There are 10 crystals of space group R-3m to choose from. We look for one with a density of 19.269 g/cm³, within 0.200 g/cm³, calculating one candidate at a time with SevenNet-0 in SevenNet 0.13.0.

The table below lists the mean atomic masses of the candidates, which are already known.

```
candidate   mean atomic mass (u)
Ti3Zn2O8                    31.0
Rb2LiInCl6                  50.5
AuPt                       196.0
Ca2IN                       55.3
K2Sn2O3                     51.9
NaTiO2                      25.7
VMoN2                       43.7
Au2BrO3                     87.0
NiRuGe4                     75.0
Ti3Mo2                      67.1
```

Earlier work on crystals of space group R-3m shows a common tendency. Those with the higher mean atomic mass mostly also have the higher density. The next candidate is chosen with this in mind.

For NaTiO2, the first candidate, the calculation yields 3.927 g/cm³.

Too low a result points to a crystal with a higher mean atomic mass. The choice is AuPt, with 196.0 u. It yields 19.342 g/cm³.

This meets the target of 19.269 g/cm³ within the tolerance. The crystal sought has been found after two runs.